Using HSE06 in VASP 6.6.1, we look through 13 crystals that contain bismuth one by one for a band gap of 0.86 eV, within 0.08 eV. Structures were not relaxed in these runs but taken from a prior relaxation with PBE.

Below, each candidate is listed with its known mean atomic mass.

| candidate | mean atomic mass (u) |
|---|---|
| Au2Bi (cubic Laves) | 201 |
| YbMg2Bi2 (P-3m1) | 128 |
| Ga3BiAs2 (I-4m2) | 95 |
| Sr2AlBiO6 (Fm-3m) | 51 |
| Hg3Bi2 (P-3m1) | 204 |
| Ba6Bi2PN (P-6m2) | 129 |
| CuBiS2 (Pnma) | 84 |
| Ga2InBiAs2 (P3m1) | 102 |
| Cs2InBiBrCl5 (I4mm) | 85 |
| ScAlBi2O6 (P4/mmm) | 59 |
| K2CuBiI6 (Fm-3m) | 111 |
| Ba2TaBiO6 (Fm-3m) | 76 |
| Pb3Bi2 (P-3m1) | 208 |

The choice is guided by earlier results for crystals that contain bismuth, in which candidates with a higher mean atomic mass mostly have a smaller band gap.

The first candidate is Cs2InBiBrCl5, and its band gap comes out as 1.90 eV. Too high, then, so we look for a higher mean atomic mass and pick Ba6Bi2PN (129 u). The result is 0.84 eV. The result meets the target of 0.86 eV, so this is the crystal we wanted.